The band gap of CdPbS2 (I4/mcm) should come to 0.325 eV, within 0.009 eV. Runs with r2SCAN in the unnamed code search for the pressure that gives it. Calculations can be done at 0, 1.5, 3, 4.5 and 6 GPa and at no other settings.

The search starts at 0 GPa, which gives 0.368 eV. Because the first run already sits at the end of the available range and its result is too high, the search continues on the one remaining side with 3 GPa, which yields 0.278 eV. A straight line through the two latest runs hits the target at about 1.4 GPa. At 1.5 GPa, the nearest available setting, the result is 0.324 eV. This is within tolerance of the target, so the search ends.